### Finding the biaxial strain in its plane that gives WMoSe2S2 (single layer) a chosen minimum direct gap

This entry seeks the biaxial strain in its plane at which WMoSe2S2 (single layer) has a minimum direct gap of 1.418 eV. A deviation of 0.010 eV is accepted. The runs use GFN1-xTB in tblite. Only the settings 0, +0.75, +1.5 and +2.25 % are available for runs.

At 0 % the result is 1.698 eV. The first setting tried was the outermost one available. The value it produced was too high. Only one direction is left open. The next run uses +0.75 % and returns 1.601 eV. A straight line through the last two runs reaches the target at about +2.16 %. The nearest available setting is +2.25 %. It gives 1.420 eV. This value counts as a match for the target of 1.418 eV. The search ends here.

Every run is listed in the table that follows. The rows keep the order in which the runs were made.

| strain (%) | minimum direct gap (eV) |
|---|---|
| 0 | 1.698 |
| 0.75 | 1.601 |
| 2.25 | 1.420 |